**A crystal with a target work function among films with (0001) faces**

Here the goal is a work function of 3.894 eV, to within 0.070 eV, among 15 films with (0001) faces. I did the calculations one by one with r2SCAN in the unnamed plane-wave code. Here is the mean nearest-neighbour distance for each candidate, taken from earlier calculations:

```
candidate,crystal structure,film,mean nearest-neighbour distance (Å)
TaGeAs(0001),–,"9 Å, As at the surface",2.64
TaGe2(0001),P6_222,13.5 Å,2.60
Mg2PtSn(0001),P6_3/mmc,8.4 Å,2.72
Ag3Au2(0001),R-3m,11.8 Å,2.90
Hf5Sn6Pb4(0001),–,"13 Å, Pb at the surface",2.95
Ni(0001),R-3m,12.0 Å,2.45
HfSn2(0001),–,"13 Å, Sn at the surface",2.96
Mn3Ir(0001),–,"8 Å, Mn at the surface",2.35
ThCd3(0001),P6_3/mmc,4.9 Å,3.07
Ag(0001),P6_3/mmc,16.5 Å,2.89
Cu(0001),hcp,6.2 Å,2.51
Ti(0001),P6/mmm,6.5 Å,2.66
Mn3Al3Ir2(0001),–,"8 Å, Al at the surface",2.45
PaPt3(0001),P6_3/mmc,7.5 Å,2.84
Co3Ir2(0001),–,"10 Å, Ir at the surface",2.45
```

In earlier results for films with (0001) faces, the ones with a larger mean nearest-neighbour distance mostly had a smaller work function, which is what I used here.

I started with TaGeAs(0001), which gives 4.493 eV. With the value too high, the next candidate is PaPt3(0001), with a larger mean nearest-neighbour distance (2.84 Å). It yields 4.189 eV. Fitting a straight line to the last two results, the target should be at a mean nearest-neighbour distance of roughly 3.03 Å. The closest remaining candidate is ThCd3(0001) (3.07 Å), which gives 3.913 eV. This is the one, and the search ends here.